## Dependence of the volume per atom of WMoSe2S2 (P3m1) on biaxial strain in the (0001) plane

At which biaxial strain in the (0001) plane does the volume per atom of WMoSe2S2 (P3m1) reach 17.8 Å³, within 0.1 Å³? PBE+D3(BJ) calculations in VASP are used to find out. Runs are available only at -3.6, -2.4, -1.2 and 0 %.

The search starts at -3.6 %, where the value is 17.4 Å³. The last result is too low. Given that stretching a crystal usually gives it more volume, the search continues with -2.4 %. The result there is 17.8 Å³. This is within the tolerance, and the search ends.